At what thickness of a film with (11-20) faces does the mean nearest-neighbour distance of LiCuS (P6_3/mmc) reach 2.179 Å, within 0.006 Å? Calculations with SevenNet-0 in SevenNet answer this question. Only the settings 3.9, 5.8, 7.8 and 9.7 Å can be computed.

Starting at 7.8 Å, we obtain 2.296 Å. The value exceeds the target. To learn the direction, we try 5.8 Å, which gives 2.282 Å. The direction was right, but the step was too short. At 3.9 Å, further along, the value is 2.178 Å. With this result the target is met within the tolerance. In total the search took three runs.

For reference, the next table records every run in this section. The rows follow the order in which the runs were made.

```
thickness (Å)  mean nearest-neighbour distance (Å)
7.8                                          2.296
5.8                                          2.282
3.9                                          2.178
```